### How the volume per atom of In2NiAu (P2/m) depends on biaxial strain in the (100) plane: status of the search

For In2NiAu (P2/m), I want to know at which biaxial strain in the (100) plane the volume per atom equals 20.22 Å³ to within 0.03 Å³. I run CP2K 2026.2 with PBE at a series of settings to find out. I have set up calculations at -1.5, -0.75, 0, +0.75 and +1.5 % only. Settings between these values are not possible.

At 0 % I get 20.48 Å³.
The value so far was too high. Since stretching a crystal usually gives it more volume, I moved to -1.5 %, on the side this points to, and obtained 20.21 Å³.
Since this is within the tolerance, no further runs were needed.
The runs, interpolated, give about -1.444 % as the setting for exactly 20.22 Å³.